Which of these 15 crystals of space group C2/m has a transverse speed of sound of 5.32 km/s, within 0.09 km/s? We find out by calculating one candidate after another with PET-OMat-S in UPET 0.3.1.

Known beforehand, the mean atomic mass of the candidates:

| candidate | mean atomic mass (u) |
|---|---|
| Pb2SeS | 131 |
| Al2NiS4 | 34 |
| TiMo6 | 89 |
| In2NiAg | 99 |
| Fe3CoPt4 | 126 |
| Ni5Pd2 | 72 |
| HfTa3C4 | 96 |
| Ti5VN6 | 31 |
| TaCu5 | 83 |
| Al2PtRh | 88 |
| Y6ScGaN8 | 48 |
| TaPt5 | 193 |
| GeSn4PbTe6 | 127 |
| Sc2GaIn2N5 | 46 |
| Co4RuSi10 | 41 |

The choice is guided by earlier results for crystals of space group C2/m, in which a higher mean atomic mass mostly meant a lower transverse speed of sound.

1. The first run, for TaPt5, gives 2.15 km/s.
2. Too low. So next a crystal with a lower mean atomic mass: Sc2GaIn2N5, whose mean atomic mass is 46 u. It gives 4.00 km/s.
3. Below target. Next is Ti5VN6, with a lower mean atomic mass of 31 u. Result: 5.27 km/s.

That settles it. This crystal is the one looked for.